# Finding a crystal with a given longitudinal speed of sound among crystals that contain oxygen

The search covers 16 crystals that contain oxygen. The goal is a longitudinal speed of sound within 0.200 km/s of 2.663 km/s, computed with PBE in the unnamed code for one candidate after another. The mean atomic mass of each candidate is already known:

```
candidate          structure  mean atomic mass (u)
Hf3GeO8                   C2                    61
NbBiO4                  Pnna                    61
AlBiO3      cubic perovskite                    57
ZnCdSnO4                Pmma                    51
NaLaZr2O6               Cmmm                    44
NaLiCu2O4                P-1                    28
Y2ScAlO6               P-6m2                    35
LuHO2                 Pmn2_1                    52
KBa4Bi3O              I4/mcm                   137
ZrGeO4                  P2/c                    38
ScHO2                   Pnma                    19
NaLaHf2O6               Cmmm                    61
Sc3Zn2GaO8              R-3m                    33
BaNaTiBiO6             F-43m                    51
VO2                   P2_1/c                    28
Zn2NiO3                P-3m1                    40
```

Among crystals that contain oxygen, a higher mean atomic mass has mostly gone with a lower longitudinal speed of sound in earlier results, and the search uses this.

1. The first candidate is ZnCdSnO4, with a longitudinal speed of sound of 5.497 km/s.
2. The result lies above the target. A crystal with a higher mean atomic mass comes next, KBa4Bi3O (137 u), and gives 2.713 km/s.

That matches the target of 2.663 km/s, and the search among the crystals stops here.